The aim was to find the strain along [001] under uniaxial stress at which the density of TaW3C2N2 (Cm) reached 15.70 g/cm³, within 0.01 g/cm³. This was determined by calculations with PBEsol in VASP 6.6.1. Calculations could be carried out only at -1.6, -0.8, 0, +0.8 and +1.6 %.

At 0 %, the starting point, the result was 15.76 g/cm³.

The value so far was too high. Since stretching a crystal usually lowers its density, the next run used +1.6 %, which gave 15.63 g/cm³.

A straight line through the last two runs reached the target at about +0.74 %. The nearest available setting, +0.8 %, gave 15.70 g/cm³.

This lay within the tolerance, and no further settings were tried.